The search covers 12 crystals of space group R3m. The goal is a volume per atom within 0.7 Å³ of 32.6 Å³, computed with PBEsol in VASP for one candidate after another. The mean atomic mass of each candidate is known in advance and given below.

```
candidate   mean atomic mass (u)
AlGa4SbAs4                  72.7
SnPb3Te4                   156.3
Y2Pt2BiSb                  149.8
SnPb3Se4                   132.0
Zn4PbSeS4                   67.6
Li3Nb2Ir3B                  88.2
GeSn3Te4                   117.4
MgSiGe                      41.7
NaBrO3                      30.2
LuScPCl                     71.6
Ga8As5P3                    64.1
MnCdTe2                    105.6
```

The choice follows a trend from earlier results for crystals of space group R3m: where the mean atomic mass is higher, the volume per atom is mostly larger as well. For Ga8As5P3, the first candidate, the calculated volume per atom is 21.7 Å³. This is too low, so the next candidate has a higher mean atomic mass: SnPb3Se4, at 132.0 u. It gives 28.1 Å³. The result lies below the target. A crystal with a higher mean atomic mass comes next, SnPb3Te4 (156.3 u), and gives 32.9 Å³. That matches the target of 32.6 Å³, and the search among the crystals stops here.